The question is which of 14 crystals that contain chromium has a maximum atomic spin moment of 2.355 μB, within 0.080 μB. The maximum atomic spin moment is calculated with LDA in SIESTA, one candidate at a time.

The following table gives, for each candidate, the mean nearest-neighbour distance obtained in earlier calculations.

```
candidate                  mean nearest-neighbour distance (Å)
NbCrS4 (Cmmm)                                            2.298
ScCrO3 (R3c)                                             1.951
CrPbO3 (cubic perovskite)                                2.056
CrAuS2 (R-3m)                                            2.309
VCrTe4 (P2/m)                                            2.661
CrSb (NiAs type)                                         2.676
MnCr3Se4 (P2/m)                                          2.538
MgCrPCl (R3m)                                            2.479
CrGeTe2 (Pnnm)                                           2.827
NbCrTe4 (P2/m)                                           2.693
Cr2SbTe2 (P6_3/mmc)                                      2.654
CrSbO3 (R3c)                                             1.994
Cr2TeSe (P4mm)                                           2.455
CrAs (NiAs type)                                         2.468
```

The choice is guided by earlier results for crystals that contain chromium, in which the maximum atomic spin moment is mostly larger where the mean nearest-neighbour distance is larger.

The search starts with VCrTe4, which gives 2.547 μB. Too high. Moving to a smaller mean nearest-neighbour distance, the next candidate is Cr2SbTe2 (2.654 Å), which gives 2.910 μB. For Cr2SbTe2, the result departs from the target despite the rule of thumb. The mean nearest-neighbour distance is evidently not the only factor, and the search proceeds. Since the result lies above the target, the next candidate should have a smaller mean nearest-neighbour distance. The choice is MgCrPCl (2.479 Å), giving 3.771 μB. Contrary to the rule of thumb, MgCrPCl lies further from the target, which shows that the mean nearest-neighbour distance does not decide alone. The search continues. Since the result is too high, CrSbO3 is taken next, with its smaller mean nearest-neighbour distance of 1.994 Å. It gives 2.461 μB. A straight line through the last two results puts the target at a mean nearest-neighbour distance of about 1.955 Å. Of the crystals left, ScCrO3 comes nearest, at 1.951 Å, and gives 2.376 μB. The crystal sought is thus found, its value meeting the target of 2.355 μB within the tolerance.